**Selection of a crystal of prescribed minimum optical phonon frequency from crystals of space group I-4m2 that contain selenium**

Sequential PET-OMat-S calculations in UPET 0.3.1 are used to identify, among 15 crystals of space group I-4m2 that contain selenium, a crystal with a minimum optical phonon frequency of 62.0 cm⁻¹ within 2.0 cm⁻¹.

Previously calculated bulk moduli for all candidates are as follows.

| candidate | bulk modulus (GPa) |
|---|---|
| MgZn2Se2S | 55.32 |
| Cd2HgTe2Se | 36.91 |
| Zn5TeSe2S2 | 56.93 |
| Zn2HgTe2Se | 42.03 |
| In2AgAsSe2 | 44.86 |
| MgZn2SeS2 | 59.46 |
| Hg5TeSe2S2 | 41.94 |
| MgZn2Se3 | 51.67 |
| Mg5TeSe2S2 | 45.21 |
| Cd2HgSe2S | 45.49 |
| BeCd2Te2Se | 44.19 |
| Cd5TeSe2S2 | 45.20 |
| Be4CdSe5 | 65.51 |
| Mg5Se3S2 | 48.99 |
| Be4CdSe3S2 | 72.39 |

Previous results for crystals of space group I-4m2 that contain selenium establish a tendency for the minimum optical phonon frequency to be higher where the bulk modulus is higher. The search makes use of this.

The first calculation, for Mg5TeSe2S2, yields 46.5 cm⁻¹. The last value lies below the target. Moving to a higher bulk modulus, MgZn2Se2S (55.32 GPa) is calculated, and 64.8 cm⁻¹ is obtained. Linear estimate: bulk modulus of about 53.77 GPa. Among the remaining candidates, MgZn2Se3 (51.67 GPa) is nearest and yields 62.8 cm⁻¹. This crystal meets the criterion. The search ends after three runs.